The aim was to find the biaxial strain in the (001) plane at which the volume per atom of BaPt2S3 (P4_12_12) reached 23.9 Å³, within 0.1 Å³. Each run was a PBE calculation in Quantum ESPRESSO. The settings open to the runs were limited to -1.6, -0.8, 0, +0.8 and +1.6 %.

The first calculation was done at 0 % and gave 24.4 Å³. At this point the result was too high. It is known that stretching a crystal usually gives it more volume, so the search moved to -1.6 %. This gave 23.9 Å³. The result matched the target of 23.9 Å³ within the tolerance, and no further runs were made.